# Share of Ga replaced by Al as a means to set the lattice parameter b of Ga3In5Sb5P3 (Pm)

The aim here is to find the share of Ga replaced by Al that gives Ga3In5Sb5P3 (Pm) a lattice parameter b of 4.3450 Å, within 0.0005 Å. All runs use r2SCAN, in VASP 6.6.1. Runs are available only at 0, 33.3, 66.7 and 100 %.

A first run is made at 66.7 %. The result is 4.3541 Å. This is too high. One run does not show which way to go. So a second run is made at 0 %. It gives 4.3448 Å. This meets the target of 4.3450 Å within the tolerance. The search is complete. By interpolation between the runs, 4.3450 Å itself would lie at about 1.4 %.